Which of 15 crystals that contain lithium has a band gap of 5.706 eV, within 0.200 eV? Runs with PBE0@PBE in GPAW test one candidate at a time. The structures used here come from a relaxation with PBEsol. That step came first.

Each candidate's mean atomic mass is already available:

| candidate | structure | mean atomic mass (u) |
|---|---|---|
| Li2CdSiO4 | Pmm2 | 27.30 |
| LiAlO2 | R-3m | 16.48 |
| NaLiO | P4/nmm | 15.31 |
| KLiBi2O6 | R32 | 56.00 |
| SrLi2Ta2O7 | I4/mmm | 47.95 |
| LiInO2 | R-3m | 38.44 |
| LiGaO2 | R-3m | 27.17 |
| LiNbO2 | P6_3/mmc | 32.96 |
| Li7NbO6 | R3 | 16.96 |
| LiSbTe2 | R-3m | 95.97 |
| LiSbS2 | R-3m | 48.21 |
| Li2HCl | R-3m | 12.58 |
| LiBiO3 | R3c | 52.78 |
| LiIO4 | I4_1/a | 32.97 |
| LiMgAs | half-Heusler | 35.39 |

Earlier data on crystals that contain lithium: mean atomic mass and band gap mostly move in opposite directions. So a higher mean atomic mass points to a smaller band gap. This guides the selection.

1. First candidate: LiSbS2. Its band gap comes out at 1.985 eV.
2. Below the target. Next candidate: Li2HCl, with a lower mean atomic mass of 12.58 u. Result: 5.797 eV.

This is the crystal we were looking for. No further candidate is needed.